Band gap of PtSnS4 (P-3m1) as a function of biaxial strain in the (0001) plane

The target is a band gap of 1.75 eV for PtSnS4 (P-3m1), within 0.02 eV. To find the biaxial strain in the (0001) plane that gives it, runs with PBE0 in VASP 6.6.1 were made. Geometries come from an earlier relaxation with PBE+D3(BJ). Runs are restricted to 0, +0.75, +1.5 and +2.25 %, and no intermediate settings can be computed.

The first run, at +2.25 %, gives 1.66 eV.

Because the opening run already used the outermost setting and came out too low, the search could move in one direction only. The next run used +1.5 %, with the result 1.76 eV.

That is close enough to 1.75 eV, so the search stops after two runs.

For exactly 1.75 eV, interpolation between the runs suggests a setting of about +1.575 %.